**Search among crystals of space group P-43m that contain selenium for a given longitudinal speed of sound**

The question is which of 9 crystals of space group P-43m that contain selenium has a longitudinal speed of sound of 4.04 km/s, within 0.04 km/s. I calculate the longitudinal speed of sound with r2SCAN in VASP 6.6.1, one candidate at a time.

For each candidate, the volume per atom is known from earlier calculations:

| candidate | volume per atom (Å³) |
|---|---|
| Cu3PSe4 | 20.53 |
| Mg4Te3Se | 31.68 |
| Cu3AsSe4 | 21.47 |
| Cd4SeS3 | 26.28 |
| Mg4TeSe3 | 27.93 |
| Mn3BeSe4 | 23.46 |
| Mg4Se3S | 25.23 |
| Cd4Se3S | 28.01 |
| MnBe3Se4 | 19.20 |

Earlier results for crystals of space group P-43m that contain selenium show that those with a larger volume per atom mostly have a lower longitudinal speed of sound. This relation guides the choice among the candidates. The first candidate is MnBe3Se4, with a longitudinal speed of sound of 5.35 km/s. Since the result is above the target, I picked a crystal with a larger volume per atom: Cd4Se3S, at 28.01 Å³. It gives 3.75 km/s. From the last two runs, a straight line reaches the target at a volume per atom of about 26.41 Å³. I took Cd4SeS3 (26.28 Å³), the nearest one left, and got 4.03 km/s. The result meets the target value 4.04 km/s, so this is the crystal I was looking for.